## Target mean nearest-neighbour distance of ZrCl (single layer): scan over biaxial strain in its plane

We searched for the biaxial strain in its plane that brought the mean nearest-neighbour distance of ZrCl (single layer) to 2.6116 Å, within 0.0007 Å, using PET-OMAD-S calculations in UPET. The available settings were -0.8, 0, +0.8 and +1.6 %, and no runs were made at other values.

A first run was made at 0 %. It gave 2.6072 Å. The next setting followed from physics: stretching a crystal usually moves its atoms apart. As the value was too low, we ran +0.8 %, which gave 2.6117 Å. This was within the tolerance, and the search ended there.